At what share of Cl replaced by Br does the formation energy of Mn2As3P2Cl3 (P31m) come to -0.253 eV/atom, within 0.005 eV/atom? This is settled by calculations with rev-vdW-DF2 in VASP 6.6.1. No settings other than 0, 33.3, 66.7 and 100 % were accessible to the calculations.

The search starts at 100 %, which gives -0.215 eV/atom.

The value from the first run, made at an extreme setting, exceeds the target. With the search thus confined to one side, 66.7 % follows and gives -0.250 eV/atom. The result meets the target of -0.253 eV/atom within the tolerance, so the search stops here.